## The biaxial strain in the (100) plane at which YTaO4 (P2/c) attains a given effective hole mass

The question is at which biaxial strain in the (100) plane the effective hole mass of YTaO4 (P2/c) reaches 1.877 mₑ, within 0.005 mₑ. Calculations with TPSS in VASP 6.6.1 answer it. The crystal structures had been relaxed beforehand with PBEsol. Calculations are available only at -1, -0.5, 0, +0.5 and +1 %.

The first run, at 0 %, gives 1.868 mₑ. The value is too low, but one run cannot show the direction. A second run at -1 % gives 1.808 mₑ. The last step went the wrong way, so the next run is at +1 %, on the other side. It gives 1.905 mₑ. By a linear estimate from the last two runs, the target lies at about +0.42 %. The nearest setting, +0.5 %, yields 1.880 mₑ. The result meets the target of 1.877 mₑ within the tolerance, so the search stops here.